### Density among crystals of space group P4/mmm that contain oxygen

Which of these 10 crystals of space group P4/mmm that contain oxygen reaches a density of 8.364 g/cm³? A miss of up to 0.090 g/cm³ is allowed. We compute the density of one candidate after another, using r2SCAN in the unnamed code. The table below gives the known mean atomic mass of each candidate.

```
candidate  mean atomic mass (u)
ScRuBi2O6                 66.00
BaHfAl2O6                 46.58
Ba2TaGaO6                 62.13
SrCaTi2O6                 31.94
NaLaPb2O6                 67.23
GaPb2SbO6                 70.19
Sr2ZrHfO6                 54.09
Ba2HfPbO6                 75.63
TiNbPb2O6                 65.12
SrHfAl2O6                 41.61
```

For crystals of space group P4/mmm that contain oxygen, earlier results link mean atomic mass and density. Where the mean atomic mass is higher, the density is mostly higher too. That steers the search.

Our first choice is NaLaPb2O6. The calculation gives 7.480 g/cm³. A higher mean atomic mass should bring the value up. So we try Ba2HfPbO6, at 75.63 u. The result is 8.304 g/cm³. This is the crystal we were looking for.